Finding the biaxial strain in the (0001) plane that gives Na3P (P6_3/mmc) a target density

The question is at which biaxial strain in the (0001) plane the density of Na3P (P6_3/mmc) reaches 1.75 g/cm³, within 0.01 g/cm³. I answered it with PBEsol calculations in VASP. My runs are limited to -2, -1, 0, +1 and +2 %, with nothing in between.

I started at 0 % and got 1.81 g/cm³. So far the value is too high. We know that stretching a crystal usually lowers its density, so the next setting I tried was +2 %. It gave 1.75 g/cm³. Since this is within the tolerance, I ended the search here.